The aim is a mean nearest-neighbour distance of 2.4373 Å for MoP (WC type), within 0.0010 Å, and the biaxial strain in the (0001) plane needed for it is determined by calculation (PBEsol, GPAW). For this question, results can be obtained at -3, -2, -1 and 0 % only.

A first run was made at 0 %, giving 2.4400 Å. The result so far is too high. Given that stretching a crystal usually moves its atoms apart, the appropriate next setting is -1 %, and the value obtained with it is 2.4328 Å. The search is concluded without a suitable setting being found. The target, 2.4373 Å, falls between the results for -1 % and 0 %, but both lie outside the tolerance. The best result is 2.4400 Å, obtained with 0 %, and the target would be reached at about -0.4 % by linear interpolation.